At which number of layers does the electron affinity of ZnH2O2 (P-3m1) come to 0.888 eV, within 0.008 eV? The following runs with revPBE+D3(BJ) in CP2K 2026.2 settle this. The geometries used here come from an earlier relaxation with r2SCAN+D3(BJ). The workflow can run calculations only at 1, 2, 3 and 4 layers.

At 1 layer, the first calculation gives 1.071 eV. With the first result too high and the first setting already at the edge of the range, there is only one direction left to search. Running 3 layers next gives 0.903 eV. The result moved toward the target without reaching it, so the next run goes further, to 4 layers, and gives 0.883 eV. The result is within the tolerance, which ends the search.